Runs with WC in SIESTA were used to locate the strain along [0001] under uniaxial stress at which the uniaxial stress of Ti4AlCoN2 (P-6m2) equals −8.90 GPa to within 0.80 GPa. Only -3, -1.5, +1.5 and +3 % are available as settings for the runs.

Starting at +3 %, the result is 8.23 GPa.
So far the value is too high. The next setting follows from the fact that more stretching needs more tensile stress, which points to −1.5 %. Its result is −4.36 GPa.
The straight line through the two most recent points crosses the target at about −3.1 %. Running at −3 %, the nearest option, gives −8.76 GPa.
That meets the target within the tolerance, and the search ends there.